**Tuning the lattice parameter c of Zn3GaNi3Sb (Amm2) through the pressure**

This part of the report searches for the pressure that gives Zn3GaNi3Sb (Amm2) a lattice parameter c of 9.4193 Å, within 0.0200 Å, based on calculations with PBEsol in Quantum ESPRESSO 7.5. Only the settings 0, 4, 8 and 12 GPa were available for the runs.

I started with a run at 8 GPa, which gives 9.1771 Å.

It is known that pressure usually shortens the lattice parameters. As the current value was too low, this pointed towards 0 GPa, and that run returned 9.4093 Å. As this falls within the allowed deviation from 9.4193 Å, the search stopped here, having taken two runs in total.